Here we have 8 crystals of space group R-3m. We want one whose shear modulus is 48.9 GPa, give or take 6.0 GPa. The runs use GFN1-xTB in tblite 0.8.0, one candidate at a time.

Earlier calculations give the mean nearest-neighbour distance of each candidate. The table below lists them.

```
candidate  mean nearest-neighbour distance (Å)
ZrTi4N5                                  2.094
TiSi5N8                                  1.835
GaAs                                     2.499
GeSn4                                    2.695
HfSi5N8                                  1.859
CuAg3Cl4                                 2.701
Si5PbN8                                  1.874
ZrSi5N8                                  1.862
```

The mean nearest-neighbour distance helps us here. In earlier results for crystals of space group R-3m, crystals with a larger mean nearest-neighbour distance mostly had a lower shear modulus.

We start with CuAg3Cl4. The result is 12.4 GPa. Too low. We need a smaller mean nearest-neighbour distance, so we take GaAs (2.499 Å). It gives 25.6 GPa. A linear estimate through the two most recent results gives a mean nearest-neighbour distance of about 2.142 Å. Of the candidates still available, ZrTi4N5 lies nearest at 2.094 Å, and its result is 119.9 GPa. This search finds no crystal. The results so far suggest a mean nearest-neighbour distance between 2.094 Å and 2.499 Å. The rule of the search suggests the same. But no candidate left to try lies in that range. Of all results, GaAs came closest, at 25.6 GPa.